Among 10 crystals of space group R-3m that contain oxygen, we look for one with a band gap of 2.4 eV within 0.2 eV. HSE06 calculations in VASP handle one candidate after the other. All structures use geometries that PBEsol relaxed beforehand.

The following table gives the known mean atomic mass for all candidates.

```
candidate   mean atomic mass (u)
GaCuO2                        41
YOF                           41
InCuO2                        53
SrCa2P2O8                     28
Mg3ZnSn2O8                    36
LaAuO2                        92
LiGaO2                        27
CoCu3Pd4O8                    50
GaAgO2                        52
AlCuO2                        31
```

Earlier results for crystals of space group R-3m that contain oxygen show that those with a higher mean atomic mass mostly have a smaller band gap. This guides the choice among the candidates. First, we calculate InCuO2 and obtain 1.7 eV. That is too low, so the next candidate has a lower mean atomic mass: CoCu3Pd4O8, at 50 u. It gives 0.0 eV. The rule of thumb fails for CoCu3Pd4O8, whose result moves away from the target. Other factors besides the mean atomic mass matter. To raise the value, the next candidate is AlCuO2, with a lower mean atomic mass of 31 u. It gives 3.5 eV. A straight line through the last two results puts the target at a mean atomic mass of about 37 u. Among the remaining candidates, Mg3ZnSn2O8 comes nearest (36 u), and it gives 3.1 eV. The result exceeds the target. We pick GaCuO2, with a higher mean atomic mass of 41 u, and obtain 2.4 eV. With this result inside the tolerance, the search is complete.